**Density across crystals of three elements**

I used MACE-MPA-0 in MACE to find which of 9 crystals of three elements reaches a density of 6.835 g/cm³. The tolerance was 0.300 g/cm³, and each run covered one candidate.

Each candidate's mean atomic mass is already available. I list them below.

| candidate | mean atomic mass (u) |
|---|---|
| Mg4ZnO5 (R-3m) | 24.26 |
| Al5GaN6 (P31m) | 24.06 |
| HgSn3S4 (R-3m) | 85.62 |
| Hf2BC (R-3m) | 94.95 |
| CuPdSn8 (C222) | 111.96 |
| Hf4NbN5 (I4/mmm) | 87.69 |
| NbMnSi (P-62m) | 58.64 |
| Hf3TiS8 (Pmm2) | 69.98 |
| GaIn2N3 (Imm2) | 56.90 |

The choice was guided by earlier results for crystals of three elements. In those, a higher mean atomic mass mostly came with a higher density.

The search began with Hf2BC. That gives 11.773 g/cm³. The value is too high. Next came GaIn2N3, with a lower mean atomic mass of 56.90 u. That gives 6.501 g/cm³. The linear estimate from the last two results points to a mean atomic mass near 59.31 u. The closest remaining candidate is NbMnSi, with 58.64 u. Its result is 6.912 g/cm³. That settles it, after three runs in total.